Using CHGNet 0.3.0+D3(BJ) in the chgnet package, runs at several settings of strain along [1-100] under uniaxial stress are made until the volume per atom of SiO2 (P3_221) lies within 0.01 Å³ of 12.86 Å³. Results can be obtained for 0, +1, +2 and +3 %, and for no other settings.

Run one is made at 0 % and gives 12.70 Å³.

Known from physics: stretching a crystal usually gives it more volume. With the current value too low, the search moves to +2 % and obtains 12.86 Å³. Since this lies within the tolerance of the target value, no further runs are needed.